For Ga4Sb2AsP (Cm), the biaxial strain in the (001) plane is sought at which the mean nearest-neighbour distance comes to 2.5025 Å, with a tolerance of 0.0010 Å. The runs are SevenNet-0 calculations performed in SevenNet. Calculations can be carried out only at -1.6, -0.8, 0, +0.8 and +1.6 %.

The first run, at 0 %, gives 2.4899 Å. The current value is too low. It is known that stretching a crystal usually moves its atoms apart. The search therefore moves to +0.8 %, which yields 2.4963 Å. From a linear estimate based on the last two runs, the target lies at about +1.57 %. The next run is therefore made at +1.6 %, the nearest available setting, and gives 2.5027 Å. This value meets the target of 2.5025 Å within the tolerance, and no further run is needed.